# Which of the crystals of three elements has the wanted minimum direct gap?

In this part we want to find which of 12 crystals of three elements has a minimum direct gap of 4.7 eV, within 0.2 eV. The minimum direct gap is calculated for one candidate at a time with GLLB-SC in GPAW. Before these calculations, the crystal structures had been relaxed with r2SCAN. We already have the mean atomic mass for all candidates. It is given in the following table.

| candidate | structure | mean atomic mass (u) |
|---|---|---|
| KGaSe2 | I-42d | 66.69 |
| Sr2AuSb | Heusler | 123.49 |
| Ca2MgTe3 | P-3m1 | 81.21 |
| CdZnS2 | R3m | 60.48 |
| Rb2PbCl6 | Fm-3m | 65.65 |
| Ga4GeO8 | C2/m | 36.89 |
| Ge2Bi2Se5 | Cm | 106.45 |
| GaIn3P4 | Amm2 | 67.26 |
| Rb2SnCl6 | Fm-3m | 55.82 |
| Zr3HfO8 | Pmmm | 48.35 |
| ZrGeO4 | R-3m | 37.98 |
| AlInP2 | P3m1 | 50.94 |

For crystals of three elements, a higher mean atomic mass usually goes along with a smaller minimum direct gap, based on earlier results. This helped us choose the next candidate.

First we calculated Rb2PbCl6: 2.8 eV. That falls short of the target. Moving to a lower mean atomic mass, we tried ZrGeO4 at 37.98 u, which gives 8.5 eV. A linear estimate based on the last two results gives a mean atomic mass of about 56.43 u. Of the remaining crystals, Rb2SnCl6 is closest at 55.82 u, and its result is 4.8 eV. This crystal fits the target of 4.7 eV, and the search ends after three runs.